# Target Fermi velocity of Ru (hcp) by varying the pressure

Using VASP and rSCAN, we sought the pressure at which the Fermi velocity of Ru (hcp) comes to 6.86 ×10⁵ m/s, with a tolerance of 0.02 ×10⁵ m/s. No setting other than 0, 4, 8, 12 and 16 GPa can be run.

Starting at 0 GPa, we obtain 6.67 ×10⁵ m/s. Since the first run was already at an end of the range and came out too low, all remaining settings lie on one side. 8 GPa is next and gives 6.86 ×10⁵ m/s. This lies close enough to the target of 6.86 ×10⁵ m/s, and the search is complete after two runs.